Which of 11 crystals that contain zirconium reaches a maximum zone-centre phonon frequency without LO shift of 660.91 cm⁻¹, within 20.00 cm⁻¹? We answer by computing candidates in turn with PET-OMAD-S in UPET. The following table lists the volume per atom of every candidate from earlier calculations.

| candidate | structure | volume per atom (Å³) |
|---|---|---|
| ZrVC2 | P4/mmm | 10.830 |
| ZrS | rock salt | 17.219 |
| ZrTa5C6 | P-3m1 | 11.188 |
| CaZrPd2Pb | Cmmm | 20.615 |
| ZrCdO3 | R-3 | 13.129 |
| ZrMoO4 | P2_1 | 10.813 |
| Sc3ZrN4 | Pm-3m | 11.263 |
| ZrTi2C3 | Immm | 10.907 |
| ZrTiIr4 | F-43m | 16.041 |
| ZrSi2GeO8 | Pm | 9.412 |
| Zr3CN | R3c | 14.537 |

Previous results on crystals that contain zirconium indicate that the maximum zone-centre phonon frequency without LO shift is mostly lower where the volume per atom is larger. The search relies on this trend.

The first candidate is ZrTiIr4. Its maximum zone-centre phonon frequency without LO shift comes out as 280.44 cm⁻¹. This falls short of the target. The next candidate has a smaller volume per atom. We choose ZrSi2GeO8, with 9.412 Å³, which yields 878.49 cm⁻¹. We draw a straight line through the last two results. It places the target near a volume per atom of 11.824 Å³. The nearest remaining candidate, Sc3ZrN4 at 11.263 Å³, gives 536.79 cm⁻¹. Fitting a straight line to the last two results gives a volume per atom of about 10.591 Å³. Of the candidates left, ZrMoO4 lies closest with 10.813 Å³. The calculation returns 689.68 cm⁻¹. This exceeds the target. The next candidate has a larger volume per atom. We choose ZrTi2C3, with 10.907 Å³, which yields 661.29 cm⁻¹. With this result inside the tolerance, the search identifies this crystal and stops.